# A search of crystals of three elements for a given maximum lasting d-shell moment

The maximum lasting d-shell moment is to be calculated with PBEsol+DMFT in w2dynamics 1.1.5 on the bands of Quantum ESPRESSO 7.5, one crystal at a time, until one of 9 crystals of three elements is found with a value of 2.71 μB, within 0.10 μB. The geometries come from a prior relaxation with r2SCAN, a method other than the one used for the properties. The DMFT results are for the paramagnetic state at 600 K.

Earlier calculations give the maximum instantaneous d-shell moment for every candidate, as the following table shows.

| candidate | structure | max. instantaneous moment of a d shell (μB) |
|---|---|---|
| Al3PtRu2 | Cmmm | 1.355 |
| RuPbO3 | P6_3/mmc | 2.021 |
| FeGePb | Pbcm | 2.252 |
| MnAu2Sn | Heusler | 3.921 |
| Ca2CuO3 | Immm | 0.906 |
| Fe8Si7Ge | R3 | 1.640 |
| NiIrSn4 | P4/mmm | 0.955 |
| Fe2PtSn | F-43m | 2.818 |
| Ca2VO4 | I4/mmm | 1.572 |

Among crystals of three elements, a larger maximum instantaneous d-shell moment has mostly gone together with a larger maximum lasting d-shell moment in earlier results. The search uses this as a guide.

Starting with Al3PtRu2, the calculated maximum lasting d-shell moment is 0.04 μB. Because the last result falls short of the target, Fe2PtSn is taken next for its larger maximum instantaneous d-shell moment of 2.818 μB. Its result is 2.66 μB. The search stops at Fe2PtSn, whose value of 2.66 μB is close enough to 2.71 μB. It took two runs.